The task is to find, among 10 crystals that contain carbon, one with an electronic permittivity of 5.78 within 0.20. Candidates are calculated one by one with PBEsol in the unnamed code. From earlier calculations, the candidates have the following values of minimum direct gap:

| candidate | minimum direct gap (eV) |
|---|---|
| ZrSn3C4 (P-43m) | 2.1 |
| CaC2 (C2/m) | 2.6 |
| MgCN2 (R-3m) | 4.5 |
| SiCN2 (Pmn2_1) | 2.3 |
| Ga4CN2O (I-42m) | 1.6 |
| CO2 (P6_222) | 6.4 |
| ZnCO3 (R-3c) | 4.6 |
| MgZn3C4N8 (R-3m) | 2.5 |
| GeSiC2 (P3m1) | 3.7 |
| SiCO4 (P-6m2) | 5.7 |

For crystals that contain carbon, earlier results link a larger minimum direct gap to a lower electronic permittivity in most cases. The choice of the next candidate follows this trend. First comes Ga4CN2O. Its electronic permittivity is 6.37. Too high, so the search moves to a larger minimum direct gap. The choice is ZrSn3C4, with 2.1 eV, which gives 11.16. The rule of thumb fails for ZrSn3C4, whose result moved away from the target. The minimum direct gap does not settle the matter alone. To lower the result, a crystal with a larger minimum direct gap is taken: SiCO4 (5.7 eV). Its result is 2.35. A linear estimate from the last two results points to a minimum direct gap of about 4.3 eV. The closest remaining candidate is MgCN2, at 4.5 eV, which gives 3.42. The last two results, joined by a straight line, call for a minimum direct gap near 1.9 eV. Among those left, SiCN2 (2.3 eV) is closest. It gives 5.69. Its result meets the target of 5.78 within the tolerance, and the search among the crystals ends.